This section identifies which of 13 crystals with the zinc-blende structure has a band gap of 0.886 eV, within 0.080 eV. The band gap is calculated for one candidate at a time with MS2 in GPAW. Before these calculations, the structures had been relaxed using r2SCAN.

The candidates and their previously known mean atomic mass are as follows.

```
candidate  mean atomic mass (u)
GeSn                      95.67
SnC                       65.36
ZnN                       39.69
GaN                       41.87
InP                       72.90
GaSb                      95.74
AlN                       20.49
GaBi                     139.35
SnTe                     123.16
SiSn                      73.40
InAs                      94.87
AlP                       28.98
SiGe                      50.36
```

In earlier work on crystals with the zinc-blende structure, crystals with a higher mean atomic mass were mostly found to have a smaller band gap. The search uses this tendency to select candidates. GeSn is taken first and gives 0.000 eV. A result below the target calls for a crystal with a lower mean atomic mass. The next candidate, SnC (65.36 u), gives 0.740 eV. By a linear estimate, the target corresponds to a mean atomic mass of about 59.38 u. SiGe, whose mean atomic mass of 50.36 u is nearest among the remaining candidates, yields 0.949 eV. The result matches the target of 0.886 eV within the tolerance, so this is the crystal that was looked for.